Which of 16 crystals that contain oxygen has an elastic constant C13 of 88.3 GPa, within 4.0 GPa? Calculations with PBEsol in the unnamed plane-wave code are run for one candidate at a time.

Earlier calculations give the volume per atom of each candidate. The values are listed below.

```
candidate              volume per atom (Å³)
SrSn2PbO6 (P4/mmm)                   13.440
Ba2TaGaO6 (P4/mmm)                   13.097
AlGaCu2O4 (P-3m1)                    10.398
HfTiGe2O8 (I-4)                       9.843
MgCdGeSnO6 (R3)                      10.973
Gd4BiSbO4 (P4/mmm)                   19.914
Lu3GaO6 (R-3)                        12.671
Ba2Mn2As2O (P6_3/mmc)                23.047
GeO2 (P4_12_12)                      14.876
Ca3MgO4 (P4/mmm)                     12.661
TiIn3O6 (R3)                         12.271
AlGa2InO6 (P-3m1)                    10.676
ZnCuO2 (P-4m2)                       11.458
Y2O3 (P-4m2)                         15.321
PtSnO2 (R-3m)                        14.488
KNaNb2O6 (R3m)                       12.610
```

Among crystals that contain oxygen, a larger volume per atom mostly goes with a smaller value of the elastic constant C13, according to earlier results. The search uses this relation. Ca3MgO4 is calculated first. The result is 63.2 GPa. The result is below the target. Moving to a smaller volume per atom leads to AlGaCu2O4, whose volume per atom is 10.398 Å³. The calculation gives 103.3 GPa. A linear estimate based on the two most recent results suggests a volume per atom of about 11.245 Å³. The nearest remaining crystal is ZnCuO2, whose volume per atom is 11.458 Å³. It gives 140.1 GPa. Contrary to the expected trend, ZnCuO2 takes the value further from the target. This shows that the volume per atom is not the only factor. The search continues. Since the result is too high, a candidate with a larger volume per atom is chosen. KNaNb2O6 has a volume per atom of 12.610 Å³ and gives 87.9 GPa. This is the crystal that was looked for. No further candidate needs to be examined.